The search looks among 14 crystals of space group P3m1 for one with an elastic constant C12 of 162.6 GPa ± 6.0 GPa. Candidates are calculated one by one with PBEsol in the unnamed plane-wave code. The table below lists the formation energy of every candidate, taken from earlier calculations.

| candidate | formation energy (eV/atom) |
|---|---|
| Ga3SbAsP | −0.227 |
| Si7GeC8 | −0.188 |
| TaMoCO | −0.851 |
| In3NiAg | −0.081 |
| Al2GaB3N6 | −0.874 |
| TaSiN2 | −0.834 |
| ZrTa3Al2C2 | −0.620 |
| Zr2VCN2 | −1.359 |
| Ta3MoN2 | −0.754 |
| ZrTaNb2N4 | −1.439 |
| In4SbAs2P | −0.131 |
| Al3CoNiRu | −0.649 |
| AlGaBiP | −0.108 |
| Nb2V2CN3 | −0.944 |

Within crystals of space group P3m1, earlier results link a higher formation energy to a lower elastic constant C12 in most cases. Candidates are chosen with this in mind.

1. Candidate 1, TaSiN2, yields 154.4 GPa.
2. To bring the value up, Al2GaB3N6 is chosen for its lower formation energy of −0.874 eV/atom. It yields 165.8 GPa.

This crystal meets the target of 162.6 GPa, and the search stops here.